**Tuning the density of ZnWO4 (P2/c) by biaxial strain in the (100) plane**

The question is which biaxial strain in the (100) plane brings the density of ZnWO4 (P2/c) to 7.423 g/cm³, within 0.020 g/cm³. It is answered with PBE in VASP. Values are available at -2, -1, 0, +1 and +2 %. Other settings have no entries.

The first run, at −2 %, gives 7.743 g/cm³. So far the result is too high. We know that stretching a crystal usually lowers its density. This points to −1 %, which gives 7.660 g/cm³. A straight line through the last two runs reaches the target at about +1.9 %. The nearest available setting is +2 %. It gives 7.416 g/cm³. The target is met within the tolerance. The search ends after three runs.